Finding the strain along [11-20] under uniaxial stress that gives MoTe2 (P6_3/mmc) a chosen minimum direct gap

The minimum direct gap of MoTe2 (P6_3/mmc) is to be brought to 1.37 eV, within 0.01 eV, by choosing the strain along [11-20] under uniaxial stress. HSE06@PBE calculations in GPAW are used. The crystal structures had been relaxed with r2SCAN+rVV10 before these calculations. Runs can be made at -2, -1, 0, +1 and +2 % only.

A first calculation at 0 % yields 1.41 eV.
This exceeds the target. A second run is needed to find the direction. At +1 %, the value is 1.37 eV.
This is close enough to the target. The search took two runs in all.